For AlP (zinc blende), the task is to find the strain along [111] under uniaxial stress at which the mean nearest-neighbour distance comes to 2.3829 Å, give or take 0.0008 Å. The runs were done with LAK in VASP 6.6.1. Keep in mind that we can only run the calculations at -1, 0, +1 and +2 %, so the answer has to be one of those settings.

I started at 0 %, which gives 2.3803 Å. The current result is too low, and stretching a crystal usually moves its atoms apart. Putting those two together, the next setting to try was +2 %. It gave 2.3846 Å. A straight line through the last two runs reaches the target at about +1.2 %. The nearest setting available is +1 %, which gives 2.3824 Å. This result is within the tolerance, which ends the search.